Among 11 crystals that contain sulfur, we are looking for one whose density is 8.0 g/cm³, to within 0.1 g/cm³. Each candidate is calculated in turn with rev-vdW-DF2 in Quantum ESPRESSO.

The mean atomic mass of the candidates is already available and is listed here.

```
candidate     structure  mean atomic mass (u)
Ge2Sn2AsS2Cl         Pm                 69.65
Ge2SeS           Pmn2_1                 64.07
Hf3Se5S            P31m                106.93
Mo4Te5Se2S           Cm                100.98
WMoTeS3              Cm                 83.93
SnPbSeS              Pm                109.24
GeSnS2             P4mm                 63.86
SnSO               P3m1                 55.59
MgCdS2            P-6m2                 50.21
Ge8Se7S              Pm                 72.87
TaWTeS3            P3m1                 98.09
```

When choosing among crystals that contain sulfur, it helps that a higher mean atomic mass has mostly gone with a higher density in earlier results for such crystals. We let this guide the search.

The search opens with WMoTeS3, whose calculated density is 7.0 g/cm³. The result is below the target. We therefore move to a higher mean atomic mass and try TaWTeS3 (98.09 u), which gives 8.0 g/cm³. That makes this crystal the one we wanted, and the search is done.